The minimum direct gap of crystals of space group R-3m and a search for a set value

The task is to find, among 10 crystals of space group R-3m, a crystal whose minimum direct gap is 4.5 eV within 0.2 eV. Each candidate is calculated in turn with AM05, using Quantum ESPRESSO 7.5.

Known values of the mean atomic mass for the candidates are listed here.

| candidate | mean atomic mass (u) |
|---|---|
| SnPbTe2 | 145.28 |
| MgZnO2 | 30.42 |
| LiAlO2 | 16.48 |
| CaAs2C | 50.48 |
| AlCuO2 | 30.63 |
| Ba2PCl | 85.27 |
| CaP2C | 28.51 |
| KN3 | 20.28 |
| CaCN2 | 20.03 |
| LiCoO2 | 24.47 |

Earlier results hold a useful trend for crystals of space group R-3m. Their minimum direct gaps mostly fall as their mean atomic masses rise, so a higher mean atomic mass points to a smaller minimum direct gap, and this guides the choice.

1. For the first candidate, CaAs2C, the result is 0.6 eV.
2. Too low, so we move to a lower mean atomic mass. For LiAlO2, with 16.48 u, the result is 6.4 eV.
3. Joining the last two results by a straight line gives a mean atomic mass of about 27.62 u. Among those left, CaP2C, at 28.51 u, is nearest. Its result is 0.7 eV.
4. A straight line through the last two points reaches the target at a mean atomic mass near 20.49 u. Closest among the rest is KN3, with 20.28 u, giving 4.6 eV.

This is the crystal sought. It was found after four runs.